Which of 10 crystals of space group Pmmm has a Young's modulus of 156 GPa, within 10 GPa? We answer this by calculating one candidate at a time with PET-OMAD-S in UPET.

The table below lists the mean nearest-neighbour distance of each candidate, known from earlier calculations.

| candidate | mean nearest-neighbour distance (Å) |
|---|---|
| TiTaNb2 | 2.81 |
| Ti3VSi2Ge2 | 2.56 |
| Ti3NbSi2Ge2 | 2.60 |
| TiNb7N8 | 2.16 |
| TiTaRe2 | 2.68 |
| HfTaB4 | 2.00 |
| Ti3TaSi2Ge2 | 2.59 |
| Ti2AlGa | 2.76 |
| HfPdWSi | 2.71 |
| Pt10Si2SnPb | 2.54 |

Previous results for crystals of space group Pmmm suggest a rule we can use here: a larger mean nearest-neighbour distance mostly comes with a lower Young's modulus. We pick candidates accordingly.

The first calculation, for TiTaNb2, gives 57 GPa.

Since we are below the target, we move to a smaller mean nearest-neighbour distance. Ti3NbSi2Ge2, at 2.60 Å, gives 118 GPa.

From a linear estimate through the two most recent results, the target should lie at a mean nearest-neighbour distance of about 2.47 Å. The next candidate is Pt10Si2SnPb, with 2.54 Å, and it gives 161 GPa.

That meets the target of 156 GPa, so the search stops with this crystal.